## Finding the pressure at which TaNbO5 (Immm) reaches a target density

The task is to bring the density of TaNbO5 (Immm) to 6.151 g/cm³, within 0.008 g/cm³, by changing the pressure. Each run is an AM05 calculation in SIESTA. The available settings are 0, 1.5, 3 and 4.5 GPa. Runs at any other setting are not possible.

Our first calculation is at 0 GPa. It yields 6.090 g/cm³.

From physics we know that pressure raises the density. The current value is too low, so we move to 3 GPa. The result is 6.172 g/cm³.

The runs at 0 GPa and 3 GPa bracket the target. The next run is at 1.5 GPa, in between. The result is 6.131 g/cm³.

The search ends without a match. The settings 1.5 GPa and 3 GPa are next to each other, and 6.151 g/cm³ lies between their results. Both miss the tolerance. 1.5 GPa comes closest, at 6.131 g/cm³. Linear interpolation between the two gives about 2.2 GPa.